## Finding the biaxial strain in the (0001) plane that gives TaNbN2 (P-6m2) a target density

The target here is a density of 11.85 g/cm³ for TaNbN2 (P-6m2), accepted within 0.03 g/cm³. Runs at different values of the biaxial strain in the (0001) plane are calculated with PET-OMAD-S in UPET 0.3.1 until one meets it. Calculations are possible at -2, -1, 0, +1 and +2 %. Settings in between these values are not covered.

At 0 %, the first calculation gives 12.00 g/cm³. So far the value is too high. It is known that stretching a crystal usually lowers its density, and this points to +1 % as the next setting. The run there returns 11.85 g/cm³. This meets the target: at +1 %, the result is 11.85 g/cm³. In total, two runs were needed.